At which share of S replaced by Te does the lattice parameter a of Zn4CdSe2S3 (R3m) come to 6.82 Å, within 0.03 Å? Calculations with LDA, carried out in VASP, are used to answer this. Runs are possible at 0, 16.7, 50, 83.3 and 100 %, and at no intermediate or other setting.

A first run is made at 0 %. It gives 6.72 Å. The first run, at the extreme setting, gave a value that was too low, which leaves only one direction open. The run at 16.7 % comes next and yields 6.81 Å. This is within the tolerance, and the search ends here.